The question considered here is which share of In replaced by Sc brings the effective electron mass of MgAlInO4 (R3m) to 0.35 mₑ, to within 0.01 mₑ. It is answered by calculations in CP2K with LDA. The calculations were performed on crystal structures that had first been relaxed with r2SCAN. Runs were possible at 0, 33.3, 66.7 and 100 % only, and the discussion below is confined to these settings.

The search begins at 66.7 %, where the result is 0.41 mₑ. The result is too high. Since one run alone does not indicate the direction in which to proceed, a further calculation follows at 0 %, which yields 0.30 mₑ.

A straight line through the last two results reaches the target at about 30 %. The nearest available setting is 33.3 %, which gives 0.35 mₑ. The deviation from the target is within the tolerance. The search is accordingly complete after three runs.

For reference, the following table lists every run in the sequence in which it was performed.

```
share replaced (%)	electron mass (mₑ)
66.7	0.41
0	0.30
33.3	0.35
```